The task is to find which of 11 crystals of space group Imm2 has a band gap of 2.47 eV, to within 0.06 eV. Calculations with PBEsol+D3(BJ) in SIESTA 5.4.2 give the band gap of one candidate at a time. For every candidate, the mean atomic mass is available beforehand and appears in the table below.

| candidate | mean atomic mass (u) |
|---|---|
| Ga3AsPN | 54.8 |
| P3N5 | 20.4 |
| GaIn4As5 | 90.4 |
| AlIn2SbAs2 | 88.0 |
| CsRbTl2BrCl5 | 88.4 |
| Ga2InN3 | 49.4 |
| Ga2InP3 | 57.9 |
| Al2InP3 | 43.6 |
| Ga2InSb3 | 103.3 |
| GaIn4SbAs4 | 95.0 |
| Ga2InAs3 | 79.8 |

Earlier results for crystals of space group Imm2 show that those with a higher mean atomic mass mostly have a smaller band gap, and this guides the choice of the next candidate.

The first candidate is Ga2InAs3, and its band gap is 0.19 eV.

That is too low, so the next candidate has a lower mean atomic mass: P3N5, at 20.4 u. It gives 2.48 eV.

This crystal is the one the search looks for, so the search ends.